### Finding a target effective electron mass among crystals of three elements

The question is which of 13 crystals of three elements comes within 0.020 mₑ of an effective electron mass of 0.277 mₑ. Calculations with PBE in GPAW check one candidate at a time. The crystal structures come from an earlier relaxation with PBEsol.

From earlier calculations, the candidates have the following band gaps:

| candidate | structure | band gap (eV) |
|---|---|---|
| Li8SnO6 | P6_3cm | 2.4 |
| Tl2SnSe3 | P-1 | 0.6 |
| HfPbO3 | P4mm | 2.2 |
| Al3SbAs2 | Imm2 | 1.1 |
| Zn4Te3Se | P-43m | 1.1 |
| BeHgS2 | P-4m2 | 1.2 |
| Na2CO3 | C2/m | 4.1 |
| Au4Br3Cl | Imm2 | 1.9 |
| K2SnSe3 | P-1 | 1.7 |
| GaHO2 | Pmn2_1 | 3.5 |
| Rb4HfSe4 | P-43m | 2.6 |
| AlPO4 | P3_221 | 5.8 |
| Ga4SeS3 | Pm | 1.7 |

For crystals of three elements, earlier results link a larger band gap to a larger effective electron mass in most cases. The search uses this to pick candidates.

1. The candidate Ga4SeS3 goes first and gives 0.367 mₑ.
2. The result exceeds the target. We move to a smaller band gap and pick Al3SbAs2 (1.1 eV), which gives 0.332 mₑ.
3. The value is too high. Next comes Tl2SnSe3, with a smaller band gap of 0.6 eV, and it gives 0.266 mₑ.

This crystal is the one the search looks for, and the search ends after three runs.